### Selecting from films that contain germanium a crystal of given ionisation energy

We seek, among 13 films that contain germanium, a crystal with an ionisation energy of 8.1 eV to within 0.1 eV. Each candidate is calculated in turn with LDA, using GPAW. The geometries on which these values rest were obtained earlier by relaxation with r2SCAN.

For each of the candidates, the band gap has been determined in previous calculations. The values are as follows.

| candidate | crystal structure | film | band gap (eV) |
|---|---|---|---|
| GeO2(100) | rutile | 4.4 Å | 2.627 |
| MgGeO2(001) | Pnma | 5.0 Å | 2.904 |
| SiGe2(100) | C2/m | 11.9 Å, H-capped | 1.001 |
| GeSnO4(100) | P-42_1m | 6.9 Å | 1.677 |
| Si3Ge4C(11-20) | P3m1 | 3.7 Å | 0.719 |
| AlGeP(11-20) | P3m1 | 9.8 Å | 0.378 |
| Si4GeSn(010) | Imm2 | 12.0 Å, H-capped | 0.489 |
| Si3Ge(010) | Pmc2_1 | 20.1 Å, H-capped | 0.465 |
| ZrGeO4(010) | P2_1/c | 7.0 Å | 2.558 |
| GeSnSeS(11-20) | R3m | 6.0 Å | 0.813 |
| SiGe(110) | zinc blende | 21.8 Å, H-capped | 0.759 |
| GeSn(10-10) | wurtzite | 7.5 Å, H-capped | 0.691 |
| SiGeO4(010) | Cmmm | 6.1 Å | 2.492 |

In earlier results for films that contain germanium, the band gap and the ionisation energy have mostly risen together, so that a larger band gap points to a higher ionisation energy. This serves as a guide for the search.

1. We begin with Si3Ge(010), for which the calculation gives 4.4 eV.
2. Being too low, this points towards a larger band gap. The candidate SiGeO4(010), with a band gap of 2.492 eV, gives 8.1 eV.

The value lies within the tolerance, so this is the crystal the search was meant to find.